We search 13 crystals of space group P2/m that contain selenium for a mean nearest-neighbour distance of 2.82 Å, allowing 0.03 Å either way. One candidate at a time, the mean nearest-neighbour distance is calculated with PBEsol in VASP 6.6.1.

The mean atomic mass of the candidates is already available and is listed here.

<table>
<tr><th>candidate</th><th>mean atomic mass (u)</th></tr>
<tr><td>Sn4Pb2Se3S3</td><td>102</td></tr>
<tr><td>Cd3TeSe2</td><td>104</td></tr>
<tr><td>CoNiSe4</td><td>72</td></tr>
<tr><td>Ge6TeSe2S3</td><td>68</td></tr>
<tr><td>NiPdSe4</td><td>80</td></tr>
<tr><td>LiNiSe2S2</td><td>48</td></tr>
<tr><td>GaInTl2Se4</td><td>114</td></tr>
<tr><td>ScTlSeS</td><td>90</td></tr>
<tr><td>MgScSe2I</td><td>71</td></tr>
<tr><td>Mg4TeSeS2</td><td>46</td></tr>
<tr><td>TaNb3Se8</td><td>91</td></tr>
<tr><td>NaSbTeSe</td><td>88</td></tr>
<tr><td>FeSeS</td><td>56</td></tr>
</table>

When choosing among crystals of space group P2/m that contain selenium, it helps that a higher mean atomic mass has mostly gone with a larger mean nearest-neighbour distance in earlier results for such crystals. We let this guide the search.

The first candidate is LiNiSe2S2, and its mean nearest-neighbour distance comes out at 2.28 Å.

The value lies below the target, so we turn to TaNb3Se8, whose mean atomic mass of 91 u is higher. It comes out at 2.55 Å.

Too low. The next candidate should have a higher mean atomic mass, so we pick GaInTl2Se4, with 114 u, and get 2.80 Å.

This is the crystal we were looking for.